# SiGeP2 (sheet): solving for the share of P replaced by Se at a wanted maximum gap near the Fermi level

Target: maximum gap near the Fermi level of SiGeP2 (sheet) equal to 1.39 eV within 0.03 eV, varying share of P replaced by Se. Method PBE, code VASP 6.6.1. The setting can only take the values 0, 5.56, 8.33 and 16.67 %.

The initial calculation at 5.56 % gives 1.52 eV. That is too high, and one run does not show which direction helps, so I ran 16.67 % as well: 1.09 eV. The last two runs, joined by a straight line, reach the target at roughly 8.9 %. At 8.33 %, the nearest possible setting, the result is 1.39 eV. That is within the tolerance of the target, so the search stops here after three runs.